Which of 10 crystals of space group R3m reaches a minimum direct gap of 5.031 eV, within 0.100 eV, is settled by calculation. With HSE06@PBE in GPAW 26.7.0, the candidates are treated one at a time. The crystal structures had been relaxed beforehand with another method, PBE.

What we know in advance is the mean atomic mass of each candidate, shown in the table below.

<table>
<tr><th>candidate</th><th>mean atomic mass (u)</th></tr>
<tr><td>CdPbSeS</td><td>107.66</td></tr>
<tr><td>ZnSnO2</td><td>54.02</td></tr>
<tr><td>LiAlO2</td><td>16.48</td></tr>
<tr><td>Si3Ge</td><td>39.22</td></tr>
<tr><td>CdHgS2</td><td>94.28</td></tr>
<tr><td>K4BeAsP</td><td>38.76</td></tr>
<tr><td>CaMgPI</td><td>55.56</td></tr>
<tr><td>KNO3</td><td>20.22</td></tr>
<tr><td>AgNO3</td><td>33.97</td></tr>
<tr><td>GeSiC2</td><td>31.18</td></tr>
</table>

For crystals of space group R3m, previous results indicate that the mean atomic mass and the minimum direct gap tend to move in opposite directions, those with a higher mean atomic mass mostly having a smaller minimum direct gap. We use this to pick candidates.

The search starts with CdPbSeS. Its minimum direct gap is 1.385 eV.

The value falls short, so we pick ZnSnO2, whose mean atomic mass is lower at 54.02 u. It yields 1.991 eV.

The result lies below the target. We therefore turn to a crystal with a lower mean atomic mass, namely LiAlO2 (16.48 u), and obtain 7.062 eV.

A straight line through the last two points meets the target at a mean atomic mass of about 31.52 u. The nearest candidate left, GeSiC2 with 31.18 u, gives 3.680 eV.

The two latest results, taken on a straight line, point to a mean atomic mass of roughly 25.31 u. We choose KNO3, whose mean atomic mass of 20.22 u is the nearest remaining, and obtain 5.080 eV.

This crystal satisfies the search, which ends here after five runs.